Calculations at the PBE level in VASP were used to locate the pressure at which La2ScAlO6 (P4/mmm) attains a density of 6.32 g/cm³, to within 0.03 g/cm³. Runs can be carried out only at 0, 5, 10 and 20 GPa, with no intermediate settings.

The first run, at 0 GPa, gives 6.00 g/cm³.

With the current value too low, the choice of the next setting follows from the fact that pressure raises the density. Accordingly, 10 GPa is calculated next and yields 6.33 g/cm³.

The result lies close enough to 6.32 g/cm³ to fall within the tolerance, and no further runs are needed.

Interpolated between the runs, the setting giving precisely 6.32 g/cm³ lies at about 9.70 GPa.